Which pressure gives CoSn (P6/mmm) the wanted basal-plane phonon-limited resistivity at 300 K

I looked for the pressure that brings the basal-plane phonon-limited resistivity at 300 K of CoSn (P6/mmm) to 47 μΩ cm, within 1 μΩ cm, using PBEsol in the unnamed plane-wave code and trying one setting after another. I should add that I can only run the calculations at 0, 5, 10 and 20 GPa and at nothing in between.

I started at 5 GPa and got 50 μΩ cm. The value was too high. A single run says nothing about the direction, so the second run went to 10 GPa, where the result was 45 μΩ cm. No setting reached the target in the end. 5 GPa and 10 GPa are neighbours among the available settings, and 47 μΩ cm lies between their results, yet neither result falls within the tolerance. The closer of the two is 10 GPa, with 45 μΩ cm, and a straight line between them reaches the target at about 8.0 GPa.